### Determination of the pressure at which SnPbTeSe (R3m) attains a target volume per atom

The aim was to find the pressure for which the volume per atom of SnPbTeSe (R3m) equals 29.0 Å³ to within 0.1 Å³. To this end, PBEsol calculations were run with GPAW. The accessible settings are restricted to 0, 1, 2 and 3 GPa, and no runs are possible at any other value.

Initially, 3 GPa was used, and 28.0 Å³ was obtained.

So far the result is too low. It is known that pressure lowers the volume per atom. Accordingly, 2 GPa is chosen as the next setting, and 28.4 Å³ is obtained.

The direction of the last step was correct, but a larger change was required. At 1 GPa, 29.0 Å³ was obtained.

The target of 29.0 Å³ is thus met within the tolerance, and the search is ended after three runs.